## Determination of the share of Hg replaced by Zn required for a given lattice parameter c of Hg3Te2S (P3m1)

This section determines, by calculation with r2SCAN in VASP 6.6.1, the share of Hg replaced by Zn that gives Hg3Te2S (P3m1) a lattice parameter c of 10.5281 Å to within 0.0600 Å. At settings other than 0, 11.1, 44.4, 77.8 and 100 %, no runs could be done.

Starting at 11.1 %, one obtains 10.9428 Å.
The result exceeds the target, and one run alone does not show which way the setting should change. A second run at 44.4 % gives 10.6385 Å.
The change was in the right direction but insufficient, so the setting is moved further to 77.8 %. This gives 10.3378 Å.
Between the adjacent settings 44.4 % and 77.8 % the result passes the target of 10.5281 Å without either value lying within the tolerance. The nearest result is that of 44.4 %, 10.6385 Å. Interpolating linearly, the target would be reached at about 57 %.